Pressure and the volume per atom of LaAlO3 (Imma)

This part of the data set records a search for the pressure that brings the volume per atom of LaAlO3 (Imma) to 10.58 Å³, to within 0.01 Å³, using calculations with PET-OMAD-S+D3(BJ) in UPET 0.3.1. The settings available for runs are 0, 1.5, 3 and 4.5 GPa, and each run uses exactly one of them.

The initial run is made at 0 GPa and gives 10.74 Å³. The value so far was too high, and since pressure lowers the volume per atom, the search moved to 3 GPa, which gave 10.58 Å³. With this the search was complete, since the result is within the tolerance.